**Mean nearest-neighbour distance of Zr (fcc) as a function of share of Zr replaced by Al**

The question is this. At what share of Zr replaced by Al does the mean nearest-neighbour distance of Zr (fcc) reach 3.16 Å, within 0.02 Å? We answer it with PBEsol calculations in VASP. Bear in mind that the runs are limited to 0, 25, 50, 75 and 100 %.

A first calculation at 100 % gives 2.84 Å. Starting at an extreme setting gave a value that was too low. Only one direction is now open. The next run uses 75 % and returns 2.88 Å. We have not gone far enough. The next run is at 50 %, a step further on. It returns 2.97 Å. The value moved towards the target but did not reach it. So we carry on to 25 %. It gives 3.06 Å. Right direction, too small a step. The next run is at 0 %, further on, and gives 3.16 Å. That lies within the tolerance. The search is complete after five runs.